Question for this entry: at which share of Te replaced by Se does the volume per atom of AgInTe2 (P-4m2) come to 30.18 Å³ (within 0.30 Å³)? I answer it with PBEsol runs in the unnamed plane-wave code. My runs have to be done at one of 0, 25, 50, 75 and 100 %.

Run 1 at 100 %: 27.26 Å³. My starting point was already at the end of the range, and the result there was too low. That leaves only one direction to go, so the next run was 75 %, which gave 28.60 Å³.

Drawing a straight line through the last two points puts the target near 46 %. At 50 %, the nearest available, the result is 30.04 Å³. That matches 30.18 Å³ within tolerance. Done.